## Selecting among crystals of two elements a crystal with a prescribed elastic constant C44

Using r2SCAN+D4 in VASP 6.6.1, the elastic constant C44 is calculated for one candidate after another, in order to find which of 15 crystals of two elements reaches 58.4 GPa within 3.0 GPa. The table below lists the volume per atom of each candidate, as obtained in earlier calculations.

```
candidate             volume per atom (Å³)
AlP (zinc blende)                    20.30
MgO (zinc blende)                    11.76
CdS (rock salt)                      20.09
Cu2O (Pn-3m)                         12.74
MgSe (zinc blende)                   25.94
BiSe (P-3m1)                         30.15
CaCd (CsCl type)                     27.52
GaAs (zinc blende)                   22.45
MgTe (zinc blende)                   33.34
In2Au (antifluorite)                 23.41
GaBi (zinc blende)                   31.63
LaSb (rock salt)                     34.95
BeSe (zinc blende)                   17.07
LaBi (rock salt)                     36.60
BeO (zinc blende)                     6.81
```

The choice is guided by earlier results for crystals of two elements: where the volume per atom is larger, the elastic constant C44 mostly takes a smaller value.

The first crystal calculated is AlP, with a result of 67.9 GPa. As the value exceeds the target, the next candidate should have a larger volume per atom. This is In2Au, at 23.41 Å³, which gives 26.3 GPa. As the value falls short of the target, the next candidate should have a smaller volume per atom. This is GaAs, at 22.45 Å³, which gives 60.0 GPa. At 60.0 GPa, the result for GaAs meets the target of 58.4 GPa, and the search is complete after three runs.